For CoCu5Sn2 (Pmm2), find the pressure that gives a lattice parameter c of 4.71 Å, within 0.01 Å. Method PET-MAD-S 1.6, program UPET 0.3.1. Choice of setting is restricted to 0, 2.5, 5 and 10 GPa.

Start at 0 GPa, giving 4.78 Å. So far the value is too high. It is known that pressure usually shortens the lattice parameters, so the next run uses 2.5 GPa and gives 4.74 Å.

A straight line through the last two results points to about 4.4 GPa. 5 GPa is the nearest setting and gives 4.71 Å. Done: 5 GPa gives 4.71 Å, close enough to 4.71 Å, in three runs.